To find where the minimum direct gap of GaInO3 (Cm) comes to 1.233 eV, within 0.006 eV, we vary the strain along [010] under uniaxial stress and calculate each setting with PBE+D3 in CP2K. The structures come from an earlier relaxation with PBE. We can compute the crystal only at -3.6, -2.4, -1.2 and 0 %.

The search opens at −1.2 % with a result of 1.180 eV.
Too low. To find the direction, we add a run at 0 % and obtain 1.145 eV.
The result moved away from the target, so we go the other way, to −2.4 %, which returns 1.231 eV.
This one is within the tolerance, and the search finishes.